Search over share of Os replaced by Ru for a target density in Os (hcp)

The objective was a density of 14.83 g/cm³ (tolerance 0.50 g/cm³) for Os (hcp), adjusted through the share of Os replaced by Ru. Runs were done in VASP with PBE. Runs were restricted to 0, 25, 50, 75 and 100 %.

A first calculation at 0 % returned 22.13 g/cm³. The initial setting was at one end of the range, and the result was too high. All remaining candidates lay on one side of it. The next run used 50 % and gave 17.25 g/cm³. A linear estimate from the last two results put the target at about 75 %. The run was made at 75 %, the closest setting, and gave 14.75 g/cm³. The tolerance was met, and the search ended here.